A wanted maximum zone-centre phonon frequency without LO shift among crystals that contain aluminium

Among 12 crystals that contain aluminium, I want one whose maximum zone-centre phonon frequency without LO shift is 811 cm⁻¹, within 20 cm⁻¹. I run MACE-MPA-0+D3(BJ) in MACE 0.3.16, one candidate after another. The mean atomic mass of each candidate is already known:

| candidate | mean atomic mass (u) |
|---|---|
| YScAl2O6 (P-3m1) | 28.38 |
| ScAl2InN4 (P4mm) | 33.72 |
| AlCd2AuTe4 (I-42m) | 119.90 |
| LaYAl2O6 (R32) | 37.78 |
| MgHfAl2O6 (R32) | 35.28 |
| ScZnAlO4 (Imma) | 28.76 |
| Al4As3P (Pmm2) | 45.46 |
| SrZrAl2O6 (I-42m) | 32.88 |
| BaHfAl2O6 (R32) | 46.58 |
| AlInCu2O4 (C2/m) | 41.61 |
| Al2InSb3 (P3m1) | 89.01 |
| Al4SbAs3 (P-43m) | 56.81 |

Earlier results for crystals that contain aluminium show that those with a higher mean atomic mass mostly have a lower maximum zone-centre phonon frequency without LO shift. I use this to choose candidates. I start with Al4As3P. Its maximum zone-centre phonon frequency without LO shift comes out at 404 cm⁻¹. That is below the target. Next is YScAl2O6, with a lower mean atomic mass of 28.38 u. Result: 806 cm⁻¹. That is the crystal sought. I needed two runs to find it.